For TaP (I4_1md), which pressure gives a density of 11.59 g/cm³, within 0.02 g/cm³? We answer this with calculations in VASP 6.6.1, using PBEsol. A run may be requested at 0, 2, 4 and 8 GPa, but not at any other setting.

At 0 GPa, the starting point, the result is 11.37 g/cm³.

As things stand the result is too low. We know that pressure raises the density, and this points towards 4 GPa. That setting gives 11.58 g/cm³. The value lies inside the tolerance, so the search finishes with two runs.